## Biaxial strain in the (001) plane and the volume per atom of AuSn4 (Ccce)

The aim was to find the biaxial strain in the (001) plane at which the volume per atom of AuSn4 (Ccce) reached 24.66 Å³, within 0.02 Å³. Each run was a PBEsol calculation in GPAW. The settings open to the runs were limited to -0.5, 0, +0.5 and +1 %.

A first run was made at 0 %, giving 24.80 Å³.

The value so far was too high. Since stretching a crystal usually gives it more volume, the next run used -0.5 %, which gave 24.66 Å³. This met the target within the tolerance. In all, two runs were made.